**Searching crystals of space group Pm-3m for a set density**

The task was to find, among 15 crystals of space group Pm-3m, one whose density was 2.3 g/cm³ within 0.3 g/cm³. Candidates were calculated one at a time with PBEsol in the unnamed plane-wave code.

The mean atomic mass was already known for each candidate and is listed below.

```
candidate  mean atomic mass (u)
Y                            89
Mg3SnO                       42
Cr                           52
I                           127
PdCu3N                       62
Al                           27
Lu3SnC                      131
Ge                           73
Sr3SnO                       80
Mn3SnN                       60
Br                           80
In3HSe                       85
Be                            9
V                            51
Ca3SnO                       51
```

The choice was guided by earlier results for crystals of space group Pm-3m: a higher mean atomic mass mostly went with a higher density. For the first candidate, Br, the density came out as 4.6 g/cm³. Too high: the next choice was V, whose mean atomic mass was lower at 51 u. The result was 6.0 g/cm³. Contrary to the rule of thumb, V took the result further from the target. The mean atomic mass alone did not decide the outcome, and we continued. To bring the value down, we picked Be, with a lower mean atomic mass of 9 u, and obtained 1.5 g/cm³. Following a straight line through the last two points to a mean atomic mass of about 16 u, we chose Al (27 u). The result was 2.3 g/cm³. This crystal was the one sought, which ended the search.